## Finding among crystals of three elements a crystal with a target band gap

The target was a band gap of 2.0 eV, with a tolerance of 0.1 eV, and the candidates were 10 crystals of three elements. Each run used PBE+D3(BJ) in VASP and covered a single candidate. The structures used here had first been relaxed with a different method, PBEsol.

The mean atomic mass of each candidate was already known and was listed in the table below.

```
candidate,structure,mean atomic mass (u)
Sn2SeS3,Imm2,68.76
In2HgTe4,I-4,134.38
GeSeS,I2_12_12_1,61.22
MgSnO3,Cm,38.20
KHS,P2_1/m,24.06
Bi2SO2,I4/mmm,96.40
MgCdS2,P3m1,50.21
SiGe3O8,P2/m,31.16
GaAl3N4,P-43m,25.84
Mg2Zn3S5,R3m,40.51
```

Earlier data on crystals of three elements showed a higher mean atomic mass mostly paired with a smaller band gap. The next candidate was chosen with this in mind.

Starting with Mg2Zn3S5, we found a band gap of 2.4 eV. Since the last result was too high, a candidate with a higher mean atomic mass was taken. For MgCdS2 (50.21 u), 2.0 eV was obtained. This crystal fell within the tolerance, so the search was complete after two runs.